Here the question is which of 10 films with (010) faces reaches a density of states near the Fermi level of 0.666 states/eV per atom, give or take 0.020 states/eV per atom. The density of states near the Fermi level is computed for one candidate at a time, with r2SCAN in the unnamed plane-wave code.

Earlier calculations provide the mean nearest-neighbour distance of all candidates, listed here.

| candidate | crystal structure | film | mean nearest-neighbour distance (Å) |
|---|---|---|---|
| ZrTiSi4(010) | Amm2 | 7.2 Å | 2.48 |
| NiPdGe2(010) | Pmn2_1 | 11.2 Å | 2.41 |
| Hf3CoPd2Ge3(010) | Amm2 | 5.9 Å | 2.59 |
| ZrTiSi2(010) | Pmc2_1 | 10.3 Å | 2.51 |
| ThReB4(010) | Cmmm | 14.3 Å | 2.03 |
| TiW7(010) | Cmmm | 6.7 Å | 2.69 |
| W2Si3Ge(010) | Amm2 | 4.6 Å | 2.53 |
| TaNb2VRu4(010) | – | 12 Å, V at the surface | 2.57 |
| CoNiGe2(010) | Pmn2_1 | 5.3 Å | 2.34 |
| Al5Ni2Cu3(010) | Cm | 4.0 Å | 2.41 |

The choice is guided by earlier results for films with (010) faces, in which a larger mean nearest-neighbour distance mostly goes with a higher density of states near the Fermi level.

Starting with Al5Ni2Cu3(010), we obtain 0.469 states/eV per atom.

The result lies below the target, so we pick Hf3CoPd2Ge3(010), whose mean nearest-neighbour distance of 2.59 Å is larger. Its result is 0.681 states/eV per atom.

With this result inside the tolerance, the search stops here, after two runs.